**FeNiPt2 (P4/mmm): choosing the biaxial strain in the (110) plane to obtain a given density**

At what biaxial strain in the (110) plane does the density of FeNiPt2 (P4/mmm) come to 15.35 g/cm³, within a tolerance of 0.04 g/cm³? This is settled by calculations at the PBEsol level in VASP 6.6.1. Calculations are, however, available only at 0, +1, +2 and +3 %, so the answer must be drawn from these settings alone.

We begin at +2 %, which gives 15.49 g/cm³. Because stretching a crystal usually lowers its density, a value that is too high indicates which side of the range to explore. The next run, at +3 %, yields 15.27 g/cm³. The available settings do not permit the target to be met. The results for +2 % and +3 %, which are neighbours, lie on either side of 15.35 g/cm³, yet each misses it by more than the tolerance. +3 % gives the closest value, 15.27 g/cm³. A straight line between the two results crosses the target at around +2.6 %.